This search goes through 12 crystals that contain antimony one at a time, calculating the density with PBEsol in VASP, until one reaches 6.928 g/cm³ within 0.200 g/cm³.

The mean atomic mass is already known for each candidate:

\begin{tabular}{lrr}
\hline
candidate & structure & mean atomic mass (u) \\
\hline
Li2CuSb & F-43m & 49.8 \\
GaSb2As3 & P3m1 & 89.7 \\
BiSb & P2/c & 165.4 \\
VCdSb2 & R3m & 101.7 \\
Cu5Au3Sb8 & P-3m1 & 117.7 \\
LuPtSb & half-Heusler & 163.9 \\
La2CuPdSb4 & P-4m2 & 116.9 \\
LaGaSb2 & C222\_1 & 113.0 \\
Al3Sb2As & Cc & 66.6 \\
TiCrNi2Sb2 & R3m & 76.8 \\
Al2Ga6SbAs7 & P3m1 & 69.9 \\
MgZnBiSbN4 & I-4m2 & 59.6 \\
\hline
\end{tabular}

For crystals that contain antimony, earlier results show that a higher mean atomic mass mostly goes with a higher density. The choice of candidate follows this.

We began with VCdSb2, which gives 6.433 g/cm³.

The result is below the target, so we moved to LaGaSb2, whose mean atomic mass is higher at 113.0 u. It gives 7.001 g/cm³.

This meets the target of 6.928 g/cm³, so it is the crystal in question.